We run CP2K with LDA at several values of the pressure until the lattice parameter a of ScS (rock salt) lies within 0.0050 Å of 5.0427 Å. Runs are possible only at 0, 2, 4 and 8 GPa, and the search therefore stays within this set.

Starting at 2 GPa, we find 5.0668 Å.

So far the value is too high. We know that pressure usually shortens the lattice parameters. The next run therefore uses 8 GPa and returns 4.9966 Å.

From a linear estimate through the last two points, the target lies at about 4.1 GPa. At the nearest setting, 4 GPa, we find 5.0419 Å.

With this result inside the tolerance around the target of 5.0427 Å, the search concludes after three runs.